Goal: find, among 10 crystals that contain sulfur, a crystal whose shear modulus is 24.47 GPa give or take 0.70 GPa. Method: PET-OMat-S+D3(BJ), code: UPET 0.3.1, one crystal per run. The table below lists the volume per atom of each candidate, taken from earlier calculations.

```
candidate           volume per atom (Å³)
Mg2Hg2SeS3 (Fmm2)                   24.8
Sn3Se5S (R3)                        25.3
In4SeC2S (I-4)                      21.4
Bi4Sb4Te5SeS6 (Pm)                  28.2
Se2S (C2)                           24.4
MgZn4Se4S (R3m)                     22.6
Mg3Zn3Te5S (P3m1)                   28.7
K4SeS (P4/mmm)                      34.8
Zr2HfSeS5 (P3m1)                    22.2
Ga4SeS3 (P-6m2)                     22.2
```

Earlier results tell us that for crystals that contain sulfur, the shear modulus is mostly lower when the volume per atom is larger. That guides the choice here.

The first candidate is Se2S. Its shear modulus comes out as 11.15 GPa.

To bring the value up we choose a smaller volume per atom: In4SeC2S has 21.4 Å³ and gives 35.56 GPa.

A linear estimate from the last two results points to a volume per atom of about 22.8 Å³. The closest remaining candidate is MgZn4Se4S, at 22.6 Å³. It gives 24.56 GPa.

That meets the target of 24.47 GPa within the tolerance, and the search stops here.